For LiCoO2 (R-3m), the goal is a lattice thermal conductivity at 300 K of 38.0 W/(m K) within 0.5 W/(m K), and the biaxial strain in the (10-10) plane that gives it is sought through PET-OMAD-S+D3(BJ) calculations in UPET. Runs are possible at -3, -2, -1 and 0 % only, so the answer has to be one of these settings.

The first run, at 0 %, gives 34.0 W/(m K).
A value below the target came from the very first run, which used an extreme setting. Only the settings on the opposite side are left, and -1 % is tried next, giving 36.6 W/(m K).
The last two runs, joined by a straight line, point to about -1.5 %. The run is made at -2 %, the nearest available setting, with a result of 38.9 W/(m K).
No available setting reaches the target of 38.0 W/(m K) within the tolerance. It lies between the results for the neighbouring settings -2 % and -1 %, but neither comes close enough. The closest is -2 %, with 38.9 W/(m K), and a straight line between the two results reaches 38.0 W/(m K) at about -1.6 %.